The target is a shear modulus of 28 GPa, with a tolerance of 1 GPa. There are 11 crystals that contain zinc to choose from. We calculate them one at a time, with PBEsol in VASP 6.6.1. We already know the volume per atom for every candidate from earlier calculations. Here they are.

| candidate | structure | volume per atom (Å³) |
|---|---|---|
| K6ZnCdH10 | I-42m | 17.514 |
| Zn2SeS | Cm | 20.791 |
| K4ZnP2 | R-3m | 33.303 |
| ZnCuS2 | P-4m2 | 18.019 |
| Zn6Te3Se2S | P31m | 24.568 |
| ZnCd3TeSe3 | P3m1 | 28.175 |
| Zn3CdSe4 | Cm | 23.842 |
| Zn3CdO4 | P-4m2 | 12.830 |
| Mg5ZnO6 | P4/mmm | 9.406 |
| MgZn | Pmma | 17.152 |
| VZnO3 | Cmcm | 13.893 |

Here is a useful pattern from earlier results. Among crystals that contain zinc, the shear modulus is mostly lower when the volume per atom is larger. This guides the search.

First we calculate MgZn. The result is 19 GPa.

The target is higher than this. We move to a crystal with a smaller volume per atom. That is VZnO3, at 13.893 Å³. The result is 28 GPa.

This is the crystal we were looking for. The search stops here.